Which biaxial strain in the (0001) plane gives Na3Sb (P6_3/mmc) a mean nearest-neighbour distance of 3.117 Å, within 0.002 Å? This is found by calculation, with rSCAN in GPAW. Runs are possible only at -2, -1, 0, +1 and +2 %.

At 0 %, the first calculation gives 3.127 Å. The value so far is too high. Since stretching a crystal usually moves its atoms apart, the next setting is −2 %, on the side this points to. It gives 3.101 Å. The last two runs, joined by a straight line, point to about −0.8 %. The run is made at −1 %, the nearest setting, and gives 3.116 Å. That is within the tolerance, so the search ends here.